At which pressure does the density of In2CuAu4Sn (Pmm2) reach 13.7 g/cm³, within 0.1 g/cm³? To answer this I ran calculations with PET-OMat-S in UPET. The calculations can only be carried out at 0, 4, 8, 12 and 16 GPa, so the answer is limited to these settings.

The starting point was 0 GPa, where the result was 12.1 g/cm³. It is known that pressure raises the density. As the value was too low, the next run used 8 GPa, and the result was 13.3 g/cm³. A linear estimate based on the last two runs gives about 10.7 GPa, so I took the nearest available setting, 12 GPa. It gave 13.7 g/cm³. As this is within the tolerance, no further runs were needed. The search took three runs in total.